Picking a crystal by effective electron mass from crystals of space group R3m

Question: which of the 10 crystals of space group R3m has an effective electron mass of 0.16 mₑ, within 0.02 mₑ? I calculate the effective electron mass with r2SCAN in VASP 6.6.1, one candidate at a time.

For each candidate the band gap is already known from earlier calculations, as follows.

| candidate | band gap (eV) |
|---|---|
| Mg2AsI | 1.233 |
| RbClO3 | 5.734 |
| ZnCd2Hg2Te5 | 0.355 |
| Al5As2P3 | 1.611 |
| MgHg2PbTe4 | 0.468 |
| AlCdSbSe | 0.883 |
| Al4GaSb2As3 | 0.428 |
| LiCNO | 5.353 |
| MgZnCd2O4 | 0.715 |
| LiAsSe2 | 0.797 |

In earlier results for crystals of space group R3m, band gaps and effective electron masses mostly rise together, a larger band gap with a larger effective electron mass. That guides which candidate I try.

Run 1 is Al4GaSb2As3, giving 0.10 mₑ.

Too low, so next a crystal with a larger band gap: LiAsSe2, at 0.797 eV. It gives 0.19 mₑ.

Taking the last two results as a straight line, the target lies at a band gap near 0.674 eV, so I calculate MgZnCd2O4 (0.715 eV) next: 0.17 mₑ.

This crystal meets the target of 0.16 mₑ, and the search is over.